For SiO2 (Pccn), the biaxial strain in the (100) plane is sought at which the mean nearest-neighbour distance equals 1.6175 Å to within 0.0007 Å. Each run uses PBEsol in Quantum ESPRESSO. The available settings are limited to -0.8, 0, +0.8 and +1.6 %.

We start at 0 %, which gives 1.6156 Å.

It is known that stretching a crystal usually moves its atoms apart. With the value so far too low, the search moves to +0.8 %, which yields 1.6191 Å.

Since 1.6175 Å falls between the results for the neighbouring settings 0 % and +0.8 %, and neither result is within the tolerance, no setting is accepted. The closest is +0.8 %, with 1.6191 Å. A straight line through both results meets the target at about +0.43 %.